# Finding the biaxial strain in the (0001) plane that gives InNi2Ag (P-6m2) a desired volume per atom

Suppose we need the volume per atom of InNi2Ag (P-6m2) to be 17.314 Å³, within 0.050 Å³. Calculations with MACE-MPA-0 in MACE tell us which biaxial strain in the (0001) plane achieves this. Calculations are available only at the following settings: -1.5, 0, +1.5 and +3 %.

We begin at −1.5 % and obtain 16.369 Å³. The value so far is too low. Since stretching a crystal usually gives it more volume, the next setting to try is 0 %, which gives 16.659 Å³. Following a straight line through the previous two results leads to about +3.4 %, so the next run is at +3 %. It gives 17.292 Å³. This is close enough to 17.314 Å³ to end the search, which took three runs in total.